The task is to find, among 14 crystals that contain scandium, one with a maximum zone-centre phonon frequency without LO shift of 249 cm⁻¹ (within 20 cm⁻¹). Candidates are calculated one by one using PET-OMat-S in UPET.

Earlier calculations give the mean nearest-neighbour distance for each candidate:

| candidate | structure | mean nearest-neighbour distance (Å) |
|---|---|---|
| ScPt2Sn | Heusler | 2.87 |
| Sc2VS4Cl2 | I4/mmm | 2.39 |
| ScBN2 | P-6m2 | 1.93 |
| LaScO3 | P-6m2 | 2.23 |
| Sc5NiAg4 | P4/mmm | 2.91 |
| ScAl3C3 | P6_3/mmc | 2.07 |
| YSc2N3 | Immm | 2.28 |
| Li2Sc2Sn | P4/mbm | 2.64 |
| Ba4Y2ScGaSe10 | Cm | 2.78 |
| ScTaPd2Si2 | R3m | 2.56 |
| ScAl2BiO6 | R3 | 1.97 |
| Y2Sc2AlN5 | I4mm | 2.16 |
| La2Sc2InN5 | C2/m | 2.33 |
| Mg2ScVO6 | Cc | 1.91 |

We can use a trend seen before in crystals that contain scandium: a larger mean nearest-neighbour distance mostly comes with a lower maximum zone-centre phonon frequency without LO shift. It points to the next candidate.

1. We start with Sc2VS4Cl2 and get 378 cm⁻¹.
2. That is above the target. A crystal with a larger mean nearest-neighbour distance should help, so ScTaPd2Si2 (2.56 Å) is next, giving 302 cm⁻¹.
3. The linear estimate is a mean nearest-neighbour distance of about 2.68 Å. Li2Sc2Sn, whose mean nearest-neighbour distance is 2.64 Å, comes nearest and gives 465 cm⁻¹.
4. With Li2Sc2Sn the result moved further from the target, so the mean nearest-neighbour distance is only a rough guide. We continue. Since the result is too high, we turn to Sc5NiAg4, which has a larger mean nearest-neighbour distance (2.91 Å). It gives 242 cm⁻¹.

This is the one. No further candidates are needed.